**Which uniaxial strain along z gives HfB2 (P6/mmm) the wanted volume per atom**

At which uniaxial strain along z does the volume per atom of HfB2 (P6/mmm) come to 9.62 Å³, within 0.02 Å³? This was answered with PBEsol calculations in the unnamed plane-wave code. Runs were possible only at -3, -2, -1.5, -1, -0.5, 0, +0.5, +1, +1.5, +2, +2.5 and +3 %.

The search started at +1.5 %, which gave 9.88 Å³.

The value so far was too high. Since stretching a crystal usually gives it more volume, the next run used −1.5 %, which gave 9.59 Å³.

The last two results, joined by a straight line, pointed to about −1.19 %. The nearest setting was −1 %, which gave 9.63 Å³.

The tolerance was met at this point, and the search for 9.62 Å³ was complete.